Using PET-OMat-S in UPET, we calculate the elastic constant C11 of 13 crystals that contain tantalum one after the other until one reaches 387.58 GPa within 10.00 GPa. The following table gives, for every candidate, the volume per atom known from earlier calculations.

<table>
<tr><th>candidate</th><th>structure</th><th>volume per atom (Å³)</th></tr>
<tr><td>TiTaSiC</td><td>R3m</td><td>13.6</td></tr>
<tr><td>TaAl10Co</td><td>R-3</td><td>15.5</td></tr>
<tr><td>TaAgIr2</td><td>Heusler</td><td>16.0</td></tr>
<tr><td>Ta5Mo3</td><td>P4/mmm</td><td>17.2</td></tr>
<tr><td>TaGaCu4O8</td><td>I-4m2</td><td>12.1</td></tr>
<tr><td>TaV4N5</td><td>P-6m2</td><td>9.1</td></tr>
<tr><td>ZrTaNbN3</td><td>P3m1</td><td>11.3</td></tr>
<tr><td>ZrTiTa2Co8</td><td>P3m1</td><td>12.8</td></tr>
<tr><td>TaNb2W5</td><td>I4/mmm</td><td>16.9</td></tr>
<tr><td>TaAl12</td><td>Im-3</td><td>17.3</td></tr>
<tr><td>TaVSe8</td><td>P422</td><td>22.1</td></tr>
<tr><td>MgTaPt2</td><td>P4/mmm</td><td>16.2</td></tr>
<tr><td>TaCu3Se4</td><td>I-42m</td><td>22.3</td></tr>
</table>

The choice of the next candidate follows a trend seen in earlier results for crystals that contain tantalum: a larger volume per atom mostly comes with a lower elastic constant C11.

The first candidate is TiTaSiC, and its elastic constant C11 comes out as 251.08 GPa. We are below the target and move to TaV4N5, whose volume per atom of 9.1 Å³ is smaller. This gives 667.50 GPa. The last two results, joined by a straight line, point to a volume per atom of about 12.1 Å³. Of the candidates left, TaGaCu4O8 (12.1 Å³) comes closest, and its calculation returns 253.08 GPa. From a linear estimate through the last two points, the target requires a volume per atom near 11.1 Å³. The nearest remaining candidate is ZrTaNbN3, at 11.3 Å³, which gives 395.76 GPa. This is the crystal the search looks for, and the search ends after four runs.